Aim: find the pressure at which Na2Bi2SO3 (Imm2) has a density of 5.82 g/cm³, within 0.02 g/cm³. Calculations with PBE in SIESTA 5.4.2. Only the following settings are open for runs: 0, 1, 2 and 4 GPa.

At 2 GPa the first run gives 5.63 g/cm³. With the value too low, 4 GPa is taken next, since pressure raises the density. Obtained: 5.83 g/cm³. The target was 5.82 g/cm³, and this result is within tolerance. Done.